The task is to identify which of 8 crystals that contain lithium has an effective hole mass within 0.02 mₑ of 1.93 mₑ, calculating the effective hole mass with r2SCAN in the unnamed code for one candidate at a time.

Earlier calculations already provide the band gap for each candidate. These values are:

```
candidate  structure  band gap (eV)
Li2TaNbO6         R3            4.1
Li9BiSb2        Immm            1.0
LiScRhSb       F-43m            1.0
LiLuRhSb       F-43m            0.8
LiNbS3           R3c            1.1
LiYRhSb        F-43m            0.9
Li9Sb2As        Immm            1.2
Li9SbAs2        Immm            1.4
```

For crystals that contain lithium, earlier results indicate that the effective hole mass is mostly larger where the band gap is larger. The choice of candidates follows this trend.

Candidate 1, LiScRhSb, yields 0.33 mₑ. Since the value is below the target, the next candidate has a larger band gap: Li9SbAs2 at 1.4 eV, giving 0.34 mₑ. Below target, so the search moves to Li2TaNbO6, with a larger band gap (4.1 eV), and obtains 1.92 mₑ. This value matches the target of 1.93 mₑ within the tolerance, so the search ends with this crystal.